## On the biaxial strain in the (001) plane required for a chosen in-plane stress in ZrO2 (Pca2_1)

The task is to determine the biaxial strain in the (001) plane that brings the in-plane stress of ZrO2 (Pca2_1) to -13.64 GPa ± 1.00 GPa, by calculations with rigid-ion Morse in LAMMPS. No setting other than -2, -1, +1 and +2 % is available for a run.

The search begins at +2 %, which gives 11.57 GPa. The value so far is too high. Since more stretching needs more tensile stress, the next setting is -1 %. It gives -6.44 GPa.

A straight line through the last two runs reaches the target at about -2.2 %. The nearest available setting is -2 %, which gives -13.26 GPa. The target was -13.64 GPa. This result is within the tolerance, so no further run is needed.

Below, the same runs appear in tabular form, earliest first.

<table>
<tr><th>strain (%)</th><th>in-plane stress (GPa)</th></tr>
<tr><td>2</td><td>11.57</td></tr>
<tr><td>-1</td><td>-6.44</td></tr>
<tr><td>-2</td><td>-13.26</td></tr>
</table>